Tuning the volume per atom of MgPbBi2 (P4/mmm) by biaxial strain in the (001) plane

The biaxial strain in the (001) plane is sought at which MgPbBi2 (P4/mmm) has a volume per atom of 28.21 Å³, with a tolerance of 0.05 Å³. Calculations with PET-OMAD-S in UPET decide the question. The set of permitted settings is restricted to -2.4, -1.2, 0, +1.2 and +2.4 %.

At +2.4 % the calculation yields 28.79 Å³.

Present result: too high. Relevant relation: stretching a crystal usually gives it more volume. Next setting: 0 %. Result at 0 %: 28.23 Å³. The result lies within the tolerance, so the search ends here.